## Finding the biaxial strain in the (0001) plane that gives Si5Ge4Sn3 (P3m1) the wanted mean nearest-neighbour distance

We're searching for the biaxial strain in the (0001) plane that gives Si5Ge4Sn3 (P3m1) a mean nearest-neighbour distance of 2.4812 Å, plus or minus 0.0005 Å, by running PBE in CP2K at several settings. We can only run the calculation at a fixed set of settings, namely -1.5, -1, -0.5 and 0 %.

So first we try -0.5 %. That gives 2.4844 Å. The value so far is too high. We know that stretching a crystal usually moves its atoms apart, so the next setting should lie on the side that corrects this. That points to -1 %, which gives 2.4809 Å. This result is within the tolerance, which ends the search.